Strain along [100] under uniaxial stress as a handle on the density of ZrTiPb2O6 (I4mm)

The goal is to find the strain along [100] under uniaxial stress at which the density for ZrTiPb2O6 (I4mm) comes to 7.689 g/cm³, within 0.006 g/cm³. I ran PBE calculations in Quantum ESPRESSO 7.5 at several settings. Keep in mind that runs are only possible at -1, 0, +1 and +2 %, so the answer has to be one of those settings.

Starting at −1 %, the result is 7.596 g/cm³. Since the first run used an extreme setting and its value was too low, the search can only move one way from there. The next run, with 0 %, gave 7.686 g/cm³. That sits within the tolerance of the target, so no further runs are needed. Total: two runs.